I want to find the biaxial strain in the (0001) plane at which SiO2 (P3_121) has an in-plane stress of 1.647 GPa, to within 0.200 GPa. The runs use PBE in VASP. For reference, the settings that can be run are -2, -1, +1 and +2 %. Values in between cannot be computed directly.

The run at -2 % comes out at -1.685 GPa.

The value so far is too low. Since more stretching needs more tensile stress, the next run moves to +1 %, which gives 0.793 GPa.

Linearly, the last two runs point to about +2.0 %. The run at +2 %, as close as the settings allow, gives 1.523 GPa.

This meets the target of 1.647 GPa within the tolerance, which ends the search.